In this section I look for the biaxial strain in the (0001) plane that brings the maximum atomic spin moment of CoIr (R-3m) to 1.472 μB, within 0.004 μB, with calculations done in SIESTA at the PBE level. All calculations were done on structures that had previously been relaxed with PBEsol. Only the settings -2.4, -1.6, -0.8 and 0 % were available for the runs.

A first run was made at -2.4 % and gave 1.418 μB. A value below the target was obtained in the first run, which used a setting at one end of the range. The search is therefore continued on the one remaining side, with -0.8 %. The result is 1.474 μB. As this falls within the allowed deviation from 1.472 μB, the search stopped here, having taken two runs in total. If one interpolates between the runs, the value of exactly 1.472 μB would lie at about -0.857 %.